**Target mean nearest-neighbour distance of BaSe (rock salt) reached through the strain along [110] under uniaxial stress**

At which strain along [110] under uniaxial stress does the mean nearest-neighbour distance of BaSe (rock salt) come to 3.273 Å, within 0.001 Å? This is determined with vdW-DF-C09 in SIESTA. Calculations are available for -1.5, -1, -0.5 and 0 % only.

The first calculation, at -0.5 %, results in 3.280 Å. It is known that stretching a crystal usually moves its atoms apart. As the current value is too high, -1 % is run next and gives 3.276 Å.

A linear estimate from the last two runs places the target at about -1.37 %, so the nearest available setting, -1.5 %, is used. It gives 3.273 Å. The target is thus met within the tolerance after three runs.